## Finding the strain along [110] under uniaxial stress that gives Ca2ZnN2 (I4/mmm) a chosen mean nearest-neighbour distance

This section looks for the strain along [110] under uniaxial stress that gives Ca2ZnN2 (I4/mmm) a mean nearest-neighbour distance of 2.0433 Å, allowing a tolerance of 0.0006 Å. The calculations were carried out with PET-MAD-S 1.6 in UPET 0.3.1. For this part of the report, the only settings that could be modelled were -2.4, -1.2, 0, +1.2 and +2.4 %.

At 0 %, the first calculation gives 2.0489 Å. This is too high. One result is not enough to tell which way to move, so a second run was done at +1.2 %, and it gives 2.0459 Å.

A linear estimate from the last two runs puts the target at roughly +2.2 %, so the next run was at +2.4 %, the closest setting available. It gives 2.0430 Å. As this falls within the tolerance, no further runs were needed.